Matching a set value of ionisation energy in a screen of films with (010) faces

The question addressed was which of 14 films with (010) faces attains an ionisation energy of 5.918 eV, within 0.100 eV. The ionisation energy was calculated successively for single candidates, using HSE06@PBE with GPAW 26.7.0. All structures had been relaxed previously, using r2SCAN. Values of band gap from earlier calculations are collected below for all candidates.

\begin{tabular}{lrrr}
\hline
candidate & crystal structure & film & band gap (eV) \\
\hline
Si2N2O(010) & Cmc2\_1 & 8.3 Å & 4.50 \\
Si4GeSn(010) & Imm2 & 12.0 Å, H-capped & 1.04 \\
ZnCdSe2(010) & Pmc2\_1 & 21.6 Å & 1.94 \\
AlGa3As3P(010) & Cm & 6.0 Å & 0.94 \\
Cd3Se2S(010) & Cmc2\_1 & 3.7 Å & 2.66 \\
KCSN(010) & Pbcm & 9.9 Å & 5.31 \\
CsGeBr2Cl(010) & Cm & 12.0 Å & 3.45 \\
Ga6As5P(010) & Cm & 6.0 Å & 0.92 \\
Cd4TeSeS2(010) & Cm & 8.6 Å & 2.28 \\
BaCl2(010) & Pnma & 7.0 Å & 6.42 \\
MgCdHgTe3(010) & Imm2 & 4.6 Å & 2.38 \\
CdP2(010) & Pna2\_1 & 5.5 Å & 1.50 \\
GaIn2AsP2(010) & Imm2 & 6.1 Å & 1.09 \\
Al2In2BP5(010) & Cm & 7.7 Å & 1.97 \\
\hline
\end{tabular}

The selection is guided by earlier results for films with (010) faces, in which a larger band gap mostly went with a higher ionisation energy. Cd3Se2S(010) was calculated first, yielding an ionisation energy of 6.259 eV. The value exceeds the target. Accordingly, Al2In2BP5(010), whose band gap is smaller at 1.97 eV, was calculated next and yielded 5.862 eV. The target of 5.918 eV is thus met within the tolerance, and the search is concluded after two runs.